At which biaxial strain in the (001) plane does the mean nearest-neighbour distance of CdAs2 (I4_122) come to 2.5264 Å, to within 0.0004 Å? We answer this question with PET-OMAD-S calculations in UPET 0.3.1. The search is restricted to the settings at which runs can be performed, namely -1, 0, +1 and +2 %.

A first calculation at 0 % gives a value of 2.5288 Å. Because stretching a crystal usually moves its atoms apart, a result that is too high tells us on which side of the current setting to look. The next run uses -1 % and yields 2.5262 Å. This value is close enough to 2.5264 Å, and the search is complete after two runs.